The goal is a uniaxial stress of -1.02 GPa for Sr2H3I (P-3m1), with a tolerance of 0.10 GPa, and the setting we vary is the strain along [1-100] under uniaxial stress. Each run is a PET-OMat-S calculation in UPET 0.3.1. The set of possible runs is limited to -2, -1, +1 and +2 %.

Starting at +2 %, the result is 0.98 GPa. The value so far is too high. We know that more stretching needs more tensile stress, so the next setting should lie on the side that corrects this. That points to +1 %, which gives 0.20 GPa. A linear estimate from the last two points puts the target near -0.6 %. So we go to -1 %, the closest available setting, and get -0.44 GPa. A straight line through the last two results hits the target at roughly -2.8 %. The nearest setting to that is -2 %, which gives -1.08 GPa. So the result falls within the tolerance, and the search is finished after four runs.